The aim was to identify, among 11 crystals of space group P6/mmm, a crystal whose transverse speed of sound is 1.02 km/s to within 0.20 km/s, with each candidate calculated in turn by PBEsol in Quantum ESPRESSO. The following table lists the mean atomic mass, already known, for each of the candidates.

```
candidate  mean atomic mass (u)
ZrB2                      37.61
TaB2                      67.52
HfB2                      66.70
VB2                       24.19
SrZn5                     69.09
TiB2                      23.16
Ti                        47.87
LaGa2                     92.79
CaZn5                     61.16
NaHg2                    141.39
MgTi3B8                   21.20
```

Among crystals of space group P6/mmm, a higher mean atomic mass has mostly gone with a lower transverse speed of sound in earlier results, and the choice of candidates is guided by this. The first candidate is VB2, with a calculated transverse speed of sound of 7.00 km/s. As the result is too high, LaGa2 was taken next because of its higher mean atomic mass, 92.79 u, and it gives 2.91 km/s. With the result above the target, we turned to NaHg2, whose mean atomic mass of 141.39 u is higher, and found 1.16 km/s. As this value agrees with 1.02 km/s within the tolerance, this is the crystal sought, and the search ends here.